This search targets a minimum optical phonon frequency of 22 cm⁻¹ (within 5 cm⁻¹) among 9 crystals of space group R3m. I calculate candidates one by one with PET-MAD-S 1.6 in UPET. The table gives the volume per atom of every candidate, as obtained in earlier calculations.

```
candidate   volume per atom (Å³)
HfMoCN                      11.1
MgPbSe2                     32.2
NaNbO3                      12.4
Cd3Hg2SeS4                  26.3
ZnSiAsP                     20.4
NaAgIBr                     28.1
KNbO3                       13.1
LiNbO3                      12.4
Sc2AlGaN4                   10.0
```

Earlier results for crystals of space group R3m show that those with a larger volume per atom mostly have a lower minimum optical phonon frequency. I use this trend to guide the choice of the next candidate.

I start with NaNbO3, whose minimum optical phonon frequency comes out as 94 cm⁻¹. Since the value is too high, the next candidate should have a larger volume per atom. I take ZnSiAsP (20.4 Å³), which yields 79 cm⁻¹. The result exceeds the target. I therefore choose Cd3Hg2SeS4, whose volume per atom is larger at 26.3 Å³, and obtain 20 cm⁻¹. This crystal matches the target of 22 cm⁻¹ within the tolerance, so it is the one I was looking for. The search took three runs.